Exercise: at which biaxial strain in the (0001) plane does the volume per atom of Zn3In2S6 (P3m1) reach 22.134 Å³, within 0.040 Å³? Calculations with PBE+D3 in SIESTA answer this. Only the settings 0, +1.2, +2.4 and +3.6 % can be used for runs.

Start at 0 %: the result is 21.430 Å³.
The value is too low. We know that stretching a crystal usually gives it more volume, so +2.4 % is the setting to try, and it yields 21.944 Å³.
By a straight line through the last two runs, the target lies at about +3.3 %. Running +3.6 %, the closest available, yields 22.155 Å³.
This meets the target: at +3.6 % the value is 22.155 Å³, after three runs.